The aim is to set the biaxial strain in the (0001) plane so that CaGa2P2 (P6_3/mmc) reaches a mean nearest-neighbour distance of 2.551 Å, to within 0.001 Å. Calculations with CHGNet 0.3.0 in the chgnet package are used for this. Bear in mind that the runs are limited to 0, +0.8, +1.6 and +2.4 %.

Run one, at 0 %, returns 2.528 Å. So far the value is too low. Since stretching a crystal usually moves its atoms apart, the search moves to +0.8 %. The result is 2.536 Å. From the last two runs, a linear estimate gives roughly +2.30 %. The closest setting we can use is +2.4 %. There the value is 2.551 Å. That lies within the tolerance. The search is complete after three runs.

The table below lists every run described above, in the order in which they were made.

| strain (%) | mean nearest-neighbour distance (Å) |
|---|---|
| 0 | 2.528 |
| 0.8 | 2.536 |
| 2.4 | 2.551 |